Among 8 single layers, which one has an ionisation energy close to 4.46 eV? We accept anything within 0.05 eV. Each run is an r2SCAN calculation in VASP 6.6.1. Before these calculations, the crystal structures had been relaxed. The method for that was rev-vdW-DF2.

We start from what earlier calculations give us. That is the band gap of every candidate, listed below.

| candidate | band gap (eV) |
|---|---|
| WSe2 | 1.7 |
| CrPS4 | 1.3 |
| SnO | 2.9 |
| SnSe | 1.2 |
| WS2 | 2.0 |
| GeS | 1.9 |
| Sn2SeS | 1.5 |
| WTe2 | 1.2 |

Earlier results give us a hint for single layers. Those with a larger band gap mostly have a higher ionisation energy as well. We let this guide the choice.

Take WSe2 first. It gives 5.27 eV. Above target. We go to SnSe, with its smaller band gap of 1.2 eV, and get 4.44 eV. This meets 4.46 eV within the tolerance. So the search has found its crystal.